I want to know at which biaxial strain in the (001) plane the minimum direct gap of Si3Ge3N8 (Pm) comes to 3.67 eV, within 0.01 eV. To find out, I run PBE calculations in CP2K 2026.2. The geometries were fixed in advance by a relaxation with PBEsol, and these calculations used them as they were. I can only run the calculation at the following settings: -2.25, -1.5, -0.75 and 0 %.

I begin at 0 %, which gives 3.59 eV.

At the extreme setting I started from, the result was too low. With just one direction left open, -1.5 % is next, and it gives 3.67 eV. That meets the tolerance, and the search is complete.